Cu3N (Pm-3m): adjusting the isotropic strain to set the energy above the undeformed crystal

The question is at which isotropic strain the energy above the undeformed crystal of Cu3N (Pm-3m) reaches 12 meV/atom, within 3 meV/atom. I answered it with PBE calculations in the unnamed plane-wave code. The set of possible settings is fixed: +0.76, +1.54, +2.85 and +4.94 %.

The first run is at +2.85 % and gives 34 meV/atom. So far the value is too high. The next setting follows from the fact that the energy rises as the crystal is deformed further, which points to +1.54 %. Its result is 10 meV/atom. That meets the target within the tolerance, and the search ends there.